The question is which biaxial strain in the (001) plane brings the volume per atom of SiC (zinc blende) to 10.542 Å³, within 0.010 Å³. Each run uses PW91 in GPAW. Runs can be made at -1, -0.5, 0, +0.5 and +1 % and at no other settings.

The search starts at -1 % and gets 10.399 Å³. So far the result is too low, and stretching a crystal usually gives it more volume. The search therefore moves to 0 %: 10.541 Å³. That is close enough to 10.542 Å³, within tolerance, so no further run is made.